We want the pressure that brings the isotopically pure lattice thermal conductivity at 300 K of BeTe (zinc blende) to 175.4 W/(m K), to within 0.3 W/(m K). Calculations with PET-OMAD-S+D3(BJ) in UPET are used to find it. Calculations are available only at the following settings: 0, 0.5, 1, 1.5 and 2 GPa.

The first run, at 0 GPa, gives 180.0 W/(m K).

The first run used the setting at one end of the available range, and its result was too high. That leaves only the settings on one side, so the workflow moves on to 0.5 GPa, which gives 178.8 W/(m K).

A linear estimate based on the last two runs points to about 1.92 GPa. At 2 GPa, the closest setting available, we obtain 173.1 W/(m K).

The linear estimate from the last two runs is about 1.39 GPa, so the next run is at 1.5 GPa, the nearest available setting. It gives 175.4 W/(m K).

The result is within the tolerance, which ends the search.